For 13 crystals that contain magnesium, the task is to find one whose elastic constant C33 equals 169 GPa within 4 GPa, by calculating the elastic constant C33 of single candidates in SIESTA with LDA. Values of volume per atom from earlier calculations are given for all candidates in the following table.

```
candidate           volume per atom (Å³)
MgHg2AsP (P3m1)                    20.65
MgZnSe2 (P3m1)                     24.04
MgCdHgTe3 (P3m1)                   33.25
MgZn2SeS2 (I-4m2)                  20.73
Mg4AsCl5 (P-62m)                   23.86
MgHg2S3 (P3m1)                     24.19
Ca2MgSbN (P4/mmm)                  19.66
MgCl2 (CdI2 type)                  20.96
MgTe (wurtzite)                    32.92
MgCd2F6 (P-3m1)                    11.62
Mg4AsBr5 (P-62m)                   27.42
MgSiN2 (I-42d)                     10.43
Na2MgZnAs2 (P-4m2)                 20.23
```

For crystals that contain magnesium, earlier results indicate that the elastic constant C33 is mostly lower where the volume per atom is larger. The candidates are chosen on this basis. The search begins with MgTe, giving 60 GPa. As the last result is too low, Ca2MgSbN, with a smaller volume per atom (19.66 Å³), was calculated next and gave 149 GPa. Being below the target, the result points to a smaller volume per atom. For MgCd2F6 (volume per atom 11.62 Å³), the calculation gave 169 GPa. With this result inside the tolerance, the search among the crystals was concluded after three runs.